The task: find, among 10 crystals of space group P3m1, a crystal whose Debye temperature equals 358.5 K to within 6.0 K. MACE-MPA-0 calculations in MACE handle one candidate at a time.

The mean atomic mass is known beforehand for every candidate, as the table shows.

```
candidate   mean atomic mass (u)
NbRuMo                      96.6
CoNi3SiGe                   56.0
Hf2Ge3SnO9                  55.8
Zn2Cd2SeS3                  66.3
Ti2NbSiC4                   33.1
ZnHgTeSe                   118.1
In2NiCu2Au                 102.1
In3SbP2                     88.0
AlGa5As5P                   65.1
Cu2PtRh                    106.3
```

Earlier results on crystals of space group P3m1 guide the search. In that group, crystals whose mean atomic mass is higher mostly have a lower Debye temperature.

1. A first calculation for ZnHgTeSe yields 162.0 K.
2. The result falls short of the target. Next comes AlGa5As5P, whose mean atomic mass is lower at 65.1 u, and it yields 317.9 K.
3. Fitting a straight line to the last two results places the target at a mean atomic mass of about 51.3 u. Hf2Ge3SnO9, at 55.8 u, is the closest of those left, and its result is 355.1 K.

With this the target 358.5 K is reached, and this crystal is our answer. The search uses three runs.